# Finding the pressure that gives ReMoS4 (R3m) a chosen density

We look for the pressure at which ReMoS4 (R3m) has a density of 7.0 g/cm³. A result within 0.1 g/cm³ of this counts as a match. All runs use rev-vdW-DF2 in Quantum ESPRESSO. Before we look for an answer, keep in mind that calculations can only be run at a fixed set of settings, namely 0, 1.5, 3 and 6 GPa.

Our first calculation is at 0 GPa, and the result is 6.4 g/cm³. Let us use what we know from physics. The current value is too low, and pressure raises the density. That points us toward 1.5 GPa, and the calculation gives 6.6 g/cm³. The value moved toward the target without reaching it. The next run goes further, to 3 GPa, and gives 6.8 g/cm³. The last step went the right way but not far enough, so the next run is at 6 GPa, further on. It gives 7.0 g/cm³. Because this is within the tolerance, the search is finished after four runs.